Calculations with r2SCAN in VASP 6.6.1 are used to find the biaxial strain in the (100) plane at which LiZr2S4 (C2/m) has a density of 3.79 g/cm³, to within 0.02 g/cm³. The choice is limited to -3.6, -2.4, -1.2 and 0 %, because runs were possible only at these settings.

We start at 0 %, which gives 3.68 g/cm³. Up to this point the value was too low. It is known that stretching a crystal usually lowers its density, so the search moved to -2.4 % and obtained 3.82 g/cm³.

Since the results at -2.4 % and 0 % are on opposite sides of the target, -1.2 % is tried next and gives 3.74 g/cm³. No available setting meets the target. The results for -2.4 % and -1.2 % enclose 3.79 g/cm³, yet both lie outside the tolerance. Of these, -2.4 % comes closest with 3.82 g/cm³. Interpolating in a straight line gives about -2.0 % for the setting that would match.